This search looks for the biaxial strain in the (001) plane that gives GaB2N3 (Imm2) a minimum direct gap of 4.597 eV ± 0.007 eV. The runs are made with HSE06@PBE in GPAW. Before these calculations, all crystal structures had been relaxed with PBEsol. Results can be obtained at -1.6, -0.8, 0, +0.8 and +1.6 % only.

At +0.8 %, the first calculation gives 4.529 eV. The value is below the target. With one point the direction is unknown. A second run at 0 % gives 4.566 eV. The linear estimate from the last two runs is about -0.67 %. The next run uses the nearest available setting, -0.8 %, and gives 4.601 eV. This matches the target of 4.597 eV within the tolerance. The search stops here.